# Which of the crystals of space group R3m has the wanted minimum direct gap?

Which of 13 crystals of space group R3m has a minimum direct gap of 1.181 eV, within 0.080 eV? We calculate the minimum direct gap with PBEsol in ABINIT 10.8.3, one candidate at a time.

Earlier calculations give the formation energy for every candidate, as shown in the following table.

```
candidate   formation energy (eV/atom)
Ga5AsP4                         -0.385
LiAgCl2                         -1.138
ScAl2InN4                       -1.069
AlGa3As2P2                      -0.383
AlBiO3                          -1.713
AlGa2In2P5                      -0.327
AlIn3As2P2                      -0.259
AlBAsN                          -0.620
Ga5As4P                         -0.327
BaTiO3                          -3.220
NaNbO3                          -2.549
Tl3SbS3                         -0.322
Cs2SiI3Cl3                      -1.343
```

Earlier results for crystals of space group R3m show that those with a higher formation energy mostly have a smaller minimum direct gap. We use this to guide the choice of the next candidate.

First, we calculate Cs2SiI3Cl3. The result is 1.050 eV.

Since the result is below the target, we look for a lower formation energy. AlBiO3, at -1.713 eV/atom, gives 1.166 eV.

This crystal is the one we were looking for, so the search ends after two runs.